Which of 12 crystals that contain cadmium has a Young's modulus of 38.0 GPa, within 3.0 GPa? To answer this, the Young's modulus was calculated for one candidate at a time with RPBE in SIESTA 5.4.2.

For reference, the table below lists the mean nearest-neighbour distance of all candidates, taken from earlier calculations.

| candidate | structure | mean nearest-neighbour distance (Å) |
|---|---|---|
| Mg2Zn3Cd2Se7 | R3m | 2.5718 |
| RbCdF3 | cubic perovskite | 2.4630 |
| TiCdSO2 | P4/mmm | 2.2117 |
| Cd2TeS | R3m | 2.6830 |
| CdPb2S3 | P-3m1 | 2.9297 |
| ZnCd2Te2S | P3m1 | 2.7064 |
| CdGeN2 | P3m1 | 1.9796 |
| MgCd3 | P-6m2 | 3.1141 |
| Rb2CdHgF6 | Fm-3m | 2.4701 |
| CdTe | zinc blende | 2.9251 |
| CdTe | wurtzite | 2.8931 |
| BeCdSeS | P3m1 | 2.3433 |

The choice of candidates was guided by earlier results for crystals that contain cadmium, in which those with a larger mean nearest-neighbour distance mostly show a lower Young's modulus.

Calculation starts with CdTe (zinc blende), which gives 29.1 GPa. Since the value falls short, a candidate with a smaller mean nearest-neighbour distance comes next. That is CdTe (wurtzite) (2.8931 Å), which gives 33.2 GPa. Below target. Next is ZnCd2Te2S, chosen for its smaller mean nearest-neighbour distance (2.7064 Å), with the result 34.4 GPa. A straight line through the last two results puts the target at a mean nearest-neighbour distance of about 2.1463 Å. Of the remaining candidates, TiCdSO2 comes nearest (2.2117 Å) and gives 150.3 GPa. Joining the last two results by a straight line gives an estimated mean nearest-neighbour distance of about 2.6910 Å, and Cd2TeS, with 2.6830 Å, is the closest candidate left. Its result is 36.5 GPa. This crystal is therefore the one sought, and the search ends here.